At which share of Br replaced by I does the refractive index of MgBr2 (CdI2 type) equal 2.06, within 0.01? Calculations with PBE+D3(BJ) in VASP settle it. Settings are fixed in advance. They are 0, 37.5, 62.5, 87.5 and 100 %, and runs are possible at these only.

The search starts at 37.5 %. The result is 1.94. That is too low. The direction is not yet known. A second run goes at 0 %. It gives 1.85.

A linear estimate from the last two runs points to about 88 %. The closest setting that can be used is 87.5 %. The result there is 2.06. This lies within the tolerance. The search took three runs.